## Screening of crystals of three elements for a given minimum direct gap

Calculations with PBEsol in GPAW are used to find which of 16 crystals of three elements has a minimum direct gap of 1.447 eV to within 0.100 eV, treating one candidate at a time.

The formation energy of each candidate is known from earlier calculations and is listed below.

| candidate | structure | formation energy (eV/atom) |
|---|---|---|
| CdPb2S3 | Immm | -0.5367 |
| B4PN3 | P-43m | -0.6377 |
| VInO4 | I4_1/a | -2.0063 |
| HgPbS2 | P3m1 | -0.2445 |
| Zn2HgS3 | P3m1 | -0.5940 |
| SnPbF4 | R-3m | -2.2438 |
| Mg4As2S | P-6m2 | -0.6373 |
| LaAs3O8 | Cm | -1.5808 |
| ZrSi2N4 | P2_1/m | -1.1746 |
| Cd2SeS | Pmn2_1 | -0.5992 |
| Ge2OF5 | C2/m | -2.2075 |
| CrFeO3 | R32 | -1.6129 |
| MgCdSe2 | I-42d | -0.8877 |
| VPO5 | P4/nmm | -2.2242 |
| La5YO9 | R3 | -3.4737 |
| Ga5InAs6 | P31m | -0.2778 |

In earlier results for crystals of three elements, the formation energies and minimum direct gaps mostly move in opposite directions: a higher formation energy goes with a smaller minimum direct gap. The search draws on this. For ZrSi2N4, the first candidate, the result is 1.884 eV. To bring the result down, a candidate with a higher formation energy is needed. The next calculation is for MgCdSe2, with a formation energy of -0.8877 eV/atom, and gives 1.495 eV. This satisfies the tolerance, so the crystal is the one sought. The search required two runs in total.